The goal is a crystal with an elastic constant C12 of 105.64 GPa. A deviation of up to 6.00 GPa is accepted. There are 14 crystals of two elements to choose from. We calculate them one by one with PBEsol in CP2K.

The following table lists the volume per atom of the candidates. All values come from earlier calculations.

<table>
<tr><th>candidate</th><th>structure</th><th>volume per atom (Å³)</th></tr>
<tr><td>ZrC</td><td>zinc blende</td><td>16.24</td></tr>
<tr><td>NbMo2</td><td>CdI2 type</td><td>16.16</td></tr>
<tr><td>SiPb3</td><td>P3m1</td><td>36.82</td></tr>
<tr><td>LiSb</td><td>P4/mmm</td><td>21.63</td></tr>
<tr><td>ScN</td><td>rock salt</td><td>11.17</td></tr>
<tr><td>In2Pt</td><td>antifluorite</td><td>21.82</td></tr>
<tr><td>YN</td><td>rock salt</td><td>14.49</td></tr>
<tr><td>IrBi3</td><td>Im-3</td><td>29.42</td></tr>
<tr><td>AlN</td><td>zinc blende</td><td>10.61</td></tr>
<tr><td>MnPt</td><td>P4/mmm</td><td>14.65</td></tr>
<tr><td>RbN3</td><td>R-3m</td><td>23.83</td></tr>
<tr><td>ZnAu</td><td>CsCl type</td><td>15.32</td></tr>
<tr><td>GaAs</td><td>wurtzite</td><td>23.23</td></tr>
<tr><td>CdSe</td><td>wurtzite</td><td>28.59</td></tr>
</table>

Among crystals of two elements, earlier results link a larger volume per atom to a lower elastic constant C12 in most cases. This guides the search.

For MnPt, the first candidate, the elastic constant C12 is 88.84 GPa.

Since the result is too low, ScN comes next. Its volume per atom of 11.17 Å³ is smaller. The calculation gives 106.23 GPa.

This is the crystal that was sought.